The aim is to find, among 10 crystals that contain hafnium, one with a shear modulus of 47 GPa (tolerance 3 GPa). Candidates are calculated one by one using PET-OMat-S in UPET. The table below lists the formation energy of each candidate, taken from earlier calculations.

| candidate | formation energy (eV/atom) |
|---|---|
| HfAlCu2 (P4mm) | -0.204 |
| ZrHfCo4 (F-43m) | -0.349 |
| HfTaNbN3 (P3m1) | -1.228 |
| HfGe2N4 (Cc) | -0.535 |
| HfNbRuN3 (P3m1) | -0.754 |
| Hf6VSiC4 (P-6m2) | -0.715 |
| ZrHfCN (P4/mmm) | -1.430 |
| Zr5HfN8 (R-3m) | -1.627 |
| Zr3Hf (Cu3Au type) | 0.046 |
| ScHf2V (Pmm2) | 0.221 |

The choice was guided by earlier results for crystals that contain hafnium: where the formation energy is higher, the shear modulus is mostly lower.

First candidate: HfTaNbN3, 83 GPa. The value is above the target, so Hf6VSiC4 is chosen for its higher formation energy of -0.715 eV/atom. Its result is 104 GPa. The rule of thumb fails for Hf6VSiC4: its result is further from the target than before. Formation energy therefore cannot be the only factor, and the search continues. As the result exceeds the target, the next candidate has a higher formation energy. ScHf2V (0.221 eV/atom) yields 21 GPa. Draw a straight line through the last two results. It reaches the target near a formation energy of -0.072 eV/atom. The closest remaining candidate is Zr3Hf (0.046 eV/atom), and it gives 32 GPa. Taking the last two results as points on a straight line places the target at a formation energy near -0.193 eV/atom. With -0.204 eV/atom, HfAlCu2 is the nearest remaining candidate. It gives 46 GPa. That matches 47 GPa closely enough, so the search stops after five runs.